**Searching crystals that contain lanthanum for a target effective electron mass**

Which of 10 crystals that contain lanthanum has an effective electron mass of 0.9 mₑ, within 0.1 mₑ? The effective electron mass is calculated for one candidate at a time with WC in FLEUR. All structures were taken from an earlier relaxation with PBE. The table lists the band gap of each candidate, taken from earlier calculations.

| candidate | band gap (eV) |
|---|---|
| LaAgTeSe (P2_1/c) | 0.61 |
| La2AlGaO6 (R-3) | 4.26 |
| LaScO3 (P-3m1) | 2.96 |
| LaLuO3 (P3m1) | 4.00 |
| La2BeSnO6 (R-3) | 3.66 |
| LaYAl2O6 (R32) | 4.49 |
| La2GaInO6 (R-3) | 3.01 |
| LiLaSn2O6 (Fm-3m) | 1.30 |
| LaAlO3 (cubic perovskite) | 3.39 |
| LaAgTeS (P2_1/c) | 0.65 |

The choice follows a trend from earlier results for crystals that contain lanthanum: where the band gap is larger, the effective electron mass is mostly larger as well. The first candidate is LaAlO3, with an effective electron mass of 0.6 mₑ. Since the value falls short of the target, we pick La2AlGaO6, with a larger band gap of 4.26 eV. Its result is 1.9 mₑ. A straight line through the two latest results reaches the target at a band gap near 3.59 eV. La2BeSnO6 has the closest band gap of the remaining crystals, 3.66 eV, and yields 0.7 mₑ. Drawing a straight line through the last two points gives a band gap of about 3.76 eV for the target. LaLuO3, with 4.00 eV, is the nearest remaining candidate and gives 1.2 mₑ. No untried candidate has a band gap between 3.66 eV and 4.00 eV, which is where the results and the search rule place the wanted crystal. The search therefore stops here. Of all results, the one for La2BeSnO6 came closest, with 0.7 mₑ.